The question here is which of 11 films with (110) faces has an ionisation energy of 7.40 eV, within 0.09 eV. The ionisation energy is calculated with HSE06+D3(BJ) in VASP 6.6.1, one candidate at a time. The structures used here are not relaxed with the same method. They were relaxed earlier with PBE. The table below lists the band gap of each candidate, taken from earlier calculations.

| candidate | crystal structure | film | band gap (eV) |
|---|---|---|---|
| Al5As3P2(110) | – | 10 Å, P at the surface | 1.458 |
| HgSe(110) | zinc blende | 15.5 Å | 0.685 |
| SrTe(110) | rock salt | 7.1 Å | 1.651 |
| Al5Sb2As3(110) | – | 10 Å, Sb at the surface | 0.888 |
| AlAs(110) | zinc blende | 8.1 Å | 1.872 |
| KBH4(110) | F-43m | 11.9 Å | 6.384 |
| InSb(110) | zinc blende | 7.0 Å | 0.866 |
| CsCl(110) | rock salt | 12.5 Å | 5.261 |
| LuN(110) | rock salt | 10.1 Å | 1.559 |
| InAs(110) | zinc blende | 8.8 Å | 1.395 |
| CuCl(110) | zinc blende | 9.6 Å | 2.701 |

The choice is guided by what earlier results show for films with (110) faces: where the band gap is larger, the ionisation energy is mostly higher as well.

1. The search begins with InSb(110), and the result is 4.97 eV.
2. The value lies below the target. The next candidate, KBH4(110), has a larger band gap of 6.384 eV and yields 7.39 eV.

This crystal is the one the search was for. It took two runs to find it.